### Target ionisation energy among films with (11-20) faces

This section searches 14 films with (11-20) faces for an ionisation energy of 6.7 eV ± 0.1 eV. Calculations use HSE06@PBE in GPAW, one candidate at a time. Before the property calculations, each structure was relaxed with LDA. The table lists the band gap of every candidate, taken from earlier calculations.

```
candidate             crystal structure                   film  band gap (eV)
MgSnO3(11-20)                       R-3                 10.5 Å            3.1
MgZnSe2(11-20)                      R3m                  4.0 Å            3.7
LiNbO3(11-20)                       R3c                  5.1 Å            5.5
GaBP2(11-20)                        R3m                  7.0 Å            1.4
AlGa2P3(11-20)                     P3m1                  5.7 Å            1.1
MgZn3O4(11-20)                     P3m1                  6.4 Å            3.6
MgHgSe2(11-20)                     P3m1                  6.4 Å            2.6
Al2GaP3(11-20)                     P3m1                  7.7 Å            2.0
MgCdTe2(11-20)                     P3m1                  4.5 Å            3.4
GaAlN2(11-20)                      P3m1                  7.8 Å            3.5
In3AsP2(11-20)                     P3m1                  6.2 Å            1.0
Zn2CdSe3(11-20)                    P3m1                  4.0 Å            3.2
Al2Ga2In2As5N(11-20)                  –  8 Å, N at the surface            1.6
Zn2TeSe(11-20)                     P3m1                  8.2 Å            2.9
```

The choice of the next candidate follows a trend seen in earlier results for films with (11-20) faces: a larger band gap mostly comes with a higher ionisation energy.

Candidate 1: GaBP2(11-20), result 5.8 eV. Below target. A candidate with a larger band gap is taken: Zn2TeSe(11-20), band gap = 2.9 eV, giving 6.0 eV. The result falls short of the target. The next choice, MgZnSe2(11-20), has a larger band gap of 3.7 eV and gives 6.7 eV. This is the crystal being searched for, and the search ends.